Runs with LDA in VASP are used to find a crystal with a minimum direct gap of 1.93 eV, within 0.10 eV. There are 11 crystals that contain caesium to choose from, and they are calculated one at a time. The table below lists the known mean atomic mass of each candidate.

<table>
<tr><th>candidate</th><th>mean atomic mass (u)</th></tr>
<tr><td>CsKHI (P4mm)</td><td>75.0</td></tr>
<tr><td>Cs2Tl2Br3F3 (R3m)</td><td>97.1</td></tr>
<tr><td>Cs2CdSe2O6 (R-3m)</td><td>57.5</td></tr>
<tr><td>Cs2NaYF6 (Fm-3m)</td><td>49.2</td></tr>
<tr><td>Cs2ICl (R-3m)</td><td>107.0</td></tr>
<tr><td>Cs4WSeO6 (P3)</td><td>74.2</td></tr>
<tr><td>CsLaO2 (P4mm)</td><td>76.0</td></tr>
<tr><td>Cs2LiSbI6 (Fm-3m)</td><td>115.6</td></tr>
<tr><td>CsPbBr3 (cubic perovskite)</td><td>116.0</td></tr>
<tr><td>Cs2Pb2Br3Cl3 (Cm)</td><td>102.6</td></tr>
<tr><td>Cs5SeCl3 (P-62m)</td><td>94.4</td></tr>
</table>

The choice of candidates is guided by earlier results. For crystals that contain caesium, those with a higher mean atomic mass mostly have a smaller minimum direct gap.

Cs2Pb2Br3Cl3 is calculated first. It gives 1.51 eV.

This is below the target. The next crystal is Cs2Tl2Br3F3, whose mean atomic mass of 97.1 u is lower. It gives 1.97 eV.

This value is close enough to the target. No further crystal is checked.